At which pressure does the minimum direct gap of LiZnAs (half-Heusler) come to 1.01 eV, within 0.02 eV? Calculations with PBEsol in Quantum ESPRESSO answer this. The settings that can be run are 0, 1.5, 3, 4.5 and 6 GPa, and nothing in between.

Starting at 0 GPa, the result is 0.68 eV. Since the starting setting was an extreme one and its result came out too low, the search can only move in one direction. Trying 1.5 GPa gives 0.80 eV. Taking a straight line through the last two points, the target falls at about 4.1 GPa. Running at the nearest setting, 4.5 GPa, gives 1.01 eV. That is close enough to 1.01 eV to lie within the tolerance, so the search stops after three runs.